### Finding the biaxial strain in the (001) plane at which AlInAs2 (P-4m2) has the desired band gap

At what biaxial strain in the (001) plane does the band gap of AlInAs2 (P-4m2) reach 1.25 eV, within 0.01 eV? This is determined by calculations with HSE06 in VASP. The crystal structures had been relaxed beforehand with a different method, PBE. Calculations are possible at 0, +1, +2 and +3 % and at no other settings.

The initial run at +2 % gives a value of 1.20 eV. This is too low. One run does not show which direction to take, so a second run is made at 0 %. It gives 1.28 eV. From a straight line through the last two points, about +0.8 % is expected to meet the target. The nearest setting is +1 %, and it gives 1.24 eV. This value meets the tolerance, and no further runs are needed.